This run series determines the pressure at which the lattice parameter c of Ti3Co3Si2Ge (P-62m) reaches 3.72 Å, within 0.01 Å. Each run is a PBEsol calculation in VASP 6.6.1. Only the settings 0, 3, 6 and 12 GPa are available for runs.

Run one uses 0 GPa. It yields 3.74 Å. The value so far is too high. Since pressure usually shortens the lattice parameters, the next setting is taken from the side this points to. That setting is 6 GPa. It gives 3.70 Å.

A straight line through the last two runs reaches the target at about 3.0 GPa. The nearest available setting is 3 GPa. The run at 3 GPa gives 3.72 Å. The target of 3.72 Å is reached within the tolerance. The search stops after three runs.